Here is how I searched 8 crystals that contain aluminium for an effective electron mass of 0.46 mₑ, to within 0.01 mₑ. Each candidate was calculated separately with LDA in CP2K. The structures themselves come from an earlier relaxation with PBE. Here is the band gap for each candidate, taken from earlier calculations:

| candidate | structure | band gap (eV) |
|---|---|---|
| Sc4AlInN6 | C2 | 1.0 |
| Al2GaN3 | P3m1 | 2.8 |
| Al4GaSb5 | Cm | 0.8 |
| Sc4AlInN6 | Pmmn | 0.8 |
| ScAlBi2O6 | R3 | 2.9 |
| Al4InBN6 | P3m1 | 1.3 |
| YAlO3 | R32 | 4.0 |
| Al3InB2N6 | P3m1 | 1.1 |

Earlier results for crystals that contain aluminium show that those with a larger band gap mostly have a larger effective electron mass, so I used that to guide my choice.

I started with Al2GaN3, whose effective electron mass came out at 0.29 mₑ.

Too low. Next I took YAlO3, whose band gap is larger (4.0 eV), and got 0.46 mₑ.

So this one fits, and I did not need to look further.